Search for a specified maximum zone-centre phonon frequency without LO shift in crystals of space group P-3m1

Which of 12 crystals of space group P-3m1 has a maximum zone-centre phonon frequency without LO shift of 328 cm⁻¹, within 20 cm⁻¹? We answer this by calculating the maximum zone-centre phonon frequency without LO shift of one candidate after another with LDA in CP2K.

Earlier calculations give the volume per atom for every candidate, as listed in the following table.

```
candidate  volume per atom (Å³)
Y2S3                       21.8
Y2Se3                      25.0
AlAg                       15.9
GeSeS                      20.1
Sc2BN3                      9.0
In2SeS                     26.8
CdPb2Te2S                  27.6
AlSb2P3                    19.4
Si3H                       17.2
Y2O3                       12.8
MnZnTe2                    22.5
La2SO2                     19.0
```

Among crystals of space group P-3m1, a larger volume per atom mostly goes with a lower maximum zone-centre phonon frequency without LO shift, according to earlier results. The search uses this trend. We start with In2SeS, which gives 283 cm⁻¹. To raise the result, we select Y2Se3, with a smaller volume per atom of 25.0 Å³. Its value is 213 cm⁻¹. The result for Y2Se3 does not follow the expected trend and moves away from the target. The volume per atom is therefore not the sole influence, and further candidates are calculated. To raise the result, we select MnZnTe2, with a smaller volume per atom of 22.5 Å³. Its value is 166 cm⁻¹. Contrary to the rule of thumb, MnZnTe2 moved the result away from the target. The volume per atom thus does not determine the outcome alone, and the search goes on. Since the result falls short of the target, the next candidate has a smaller volume per atom. This is GeSeS (20.1 Å³), which gives 381 cm⁻¹. From the last two results, a linear estimate suggests a volume per atom of about 20.7 Å³. Among the remaining crystals, Y2S3 (21.8 Å³) is closest, and its value is 323 cm⁻¹. This matches the target of 328 cm⁻¹, so the search ends with this crystal.